The aim of this search is to find the strain along [1-100] under uniaxial stress at which the transverse strain of SiC (P3m1) reaches -0.16 %, within 0.03 %. Each setting is checked by a calculation with LDA in GPAW 26.7.0. No runs can be made between the listed settings, which are -2, -1, +1 and +2 %.

The initial run is made at -1 % and returns 0.16 %. It is known that a crystal that is stretched in one direction usually shrinks across it. With the value so far too high, the workflow continues on the side this indicates and calculates +2 %, which yields -0.29 %.

Drawing a straight line through the two most recent results puts the target near +1.1 %, so the next run uses the closest available setting, +1 %, and obtains -0.15 %. With this, the target of -0.16 % is met within the tolerance, and no further runs are needed.

The table below lists every run described above, in the order in which it was made.

| strain (%) | transverse strain (%) |
|---|---|
| -1 | 0.16 |
| 2 | -0.29 |
| 1 | -0.15 |